## Locating a desired volume per atom among crystals that contain selenium

To find a crystal among 9 crystals that contain selenium with a volume per atom of 30.85 Å³ to within 0.40 Å³, sequential optB88-vdW calculations were carried out in VASP 6.6.1.

The following table contains the mean atomic mass of all candidates, which was known in advance.

```
candidate       structure  mean atomic mass (u)
CoNiSe3               R-3                 70.91
GeSb2Te2Se2          Pmm2                104.18
LiGaSe2             P-4m2                 58.65
ZnHgSe2              P3m1                105.98
Ge5SnTeSe5           P3m1                 83.69
Sn4TeSeS2            C2/m                 93.19
HfSe2                Pa-3                112.14
Li2Se        antifluorite                 30.95
GeBi3SbSe7           P3m1                114.51
```

Earlier results for crystals that contain selenium showed that those with a higher mean atomic mass mostly had a larger volume per atom. This trend guided the choice of candidates. The search started with LiGaSe2 and obtained 23.41 Å³. The value lay below the target, and the search moved to a higher mean atomic mass. The candidate GeSb2Te2Se2, with a mean atomic mass of 104.18 u, gave 30.77 Å³. This crystal was therefore identified as the one sought, and the search ended after two runs.